The question is which of 12 crystals that contain indium has a band gap of 3.638 eV, to within 0.100 eV. To answer it, we calculate the band gap candidate by candidate, using RPBE in GPAW. Before these calculations, the crystal structures had been relaxed with a different method, PBEsol. Here is the mean atomic mass of each candidate, which is already known:

```
candidate          mean atomic mass (u)
InCuAgPd (P3m1)                   98.16
InAs (wurtzite)                   94.87
Al3InO6 (Pc)                      29.18
In2GeSnO7 (Cm)                    48.45
GaIn2SbAs2 (P3m1)                 95.16
AlGa3In2N6 (Cm)                   45.82
ScInSiSnO7 (P1)                   38.05
AlIn2P2N (Imm2)                   55.43
AlIn2N3 (P3m1)                    49.77
InSb (wurtzite)                  118.29
YSc3AlInN6 (Cm)                   37.47
AlInO3 (P6_3/mmc)                 37.96
```

To choose well, we use what earlier results show for crystals that contain indium, namely that a higher mean atomic mass mostly comes with a smaller band gap. The first candidate is YSc3AlInN6, which gives 0.948 eV. To bring the value up, we go to a crystal with a lower mean atomic mass: Al3InO6, at 29.18 u. This gives 3.647 eV. So this is the crystal we were looking for, and the search stops here after two runs.